Goal: find which of 11 crystals that contain tellurium comes to a maximum atomic spin moment of 2.975 μB, within 0.100 μB. I ran PBEsol in the unnamed plane-wave code, one candidate after another.

From earlier calculations I have the mean nearest-neighbour distance for every candidate:

```
candidate    structure  mean nearest-neighbour distance (Å)
Sr2CoTeO6         I4/m                                 2.08
SrMnTeO           Cmcm                                 2.29
MnCd3Te4         P-43m                                 2.73
Fe2TeSO8F2          C2                                 1.74
Fe4WTeO12         Cmmm                                 1.88
Ta4FeTe4Se4      F-43m                                 2.53
Sr2FeTeO6         I4/m                                 2.13
MnCd3Te4          Pmm2                                 2.74
CdCoTeSe            Cm                                 2.43
Li2Cu2TeO6        C2/m                                 1.96
MnCdTe2          P-4m2                                 2.73
```

In earlier results for crystals that contain tellurium, the maximum atomic spin moment is mostly larger when the mean nearest-neighbour distance is larger. This trend guides the choice. For MnCd3Te4 (P-43m), the first one I calculated, the maximum atomic spin moment is 4.285 μB. To bring the value down I chose CdCoTeSe, with a smaller mean nearest-neighbour distance (2.43 Å). It gives 1.542 μB. From a linear estimate over the last two runs, the mean nearest-neighbour distance should be about 2.59 Å. The closest remaining candidate is Ta4FeTe4Se4 at 2.53 Å, which gives 2.907 μB. That is close enough to 2.975 μB, so the search ends with this crystal.